## Locating the biaxial strain in the (0001) plane at which GaCuO2 (P6_3/mmc) attains a given band gap

Using LDA in GPAW 26.7.0, we determined the biaxial strain in the (0001) plane required for the band gap of GaCuO2 (P6_3/mmc) to equal 0.59 eV within 0.01 eV. Prior to these calculations, all structures were relaxed with PBE. Runs are available at -1, 0, +1 and +2 % and at no other settings.

At 0 %, the initial run gave a value of 0.72 eV. With the value too high and only one run available, the direction was uncertain, so a second calculation was carried out at +2 %. It gave 0.60 eV. With this value inside the tolerance, the search was concluded.